For CoNi3Si8 (C2/m), the biaxial strain in the (100) plane was sought at which the calculated mean nearest-neighbour distance equals 2.2822 Å within 0.0010 Å. All runs used PBEsol in VASP. Runs are restricted to -2, -1, 0, +1 and +2 %.

A value of 2.3012 Å is obtained in the first run, at 0 %. So far the result is too high, and stretching a crystal usually moves its atoms apart. The search therefore moves to -1 %, where the value is 2.2935 Å. A straight line through the last two runs reaches the target at about -2.5 %. The nearest available setting is -2 %, which gives 2.2823 Å. The result meets the target of 2.2822 Å within the tolerance, which ends the search.